## Searching over the biaxial strain in the (001) plane to reach a target in-plane stress for BaSrHf2O6 (P4/mmm)

For BaSrHf2O6 (P4/mmm), we looked for the biaxial strain in the (001) plane at which the in-plane stress was -2.91 GPa, give or take 0.60 GPa. We ran PET-OMAD-S in UPET at one setting after another. We restricted ourselves to -1.5, -0.75, +0.75 and +1.5 %, because no calculations could be carried out at any other setting.

As a starting point we chose +1.5 %. The result was 5.27 GPa. At this point the value was too high. We knew that more stretching needs more tensile stress, so we chose -0.75 % as the next setting, on the side that this pointed to. It gave -3.00 GPa. The value lay within the tolerance, and the search was complete after two runs.